We want to find the strain along [0001] under uniaxial stress at which CdSiCS (P3m1) has a band gap of 0.792 eV, give or take 0.010 eV. To get there we run PBE calculations in VASP. The settings we can run are -1.5, -1, -0.5 and 0 %, and those are the only ones available to us.

A first run at 0 % gives 0.642 eV. Since the first run sat at one end of the range and its value was already too low, there is only one direction left to go. So we move to −0.5 %, which gives 0.701 eV. Putting a straight line through the last two results puts the target at roughly −1.27 %. The closest setting is −1.5 %, and there we get 0.817 eV. With the target between the results at −1.5 % and −0.5 %, the natural next step is −1 %, which gives 0.759 eV. We end up with −1.5 % and −1 %, two neighbouring settings whose results bracket 0.792 eV without either falling within the tolerance. The closer one is −1.5 %, at 0.817 eV. A straight line between them crosses the target at about −1.28 %.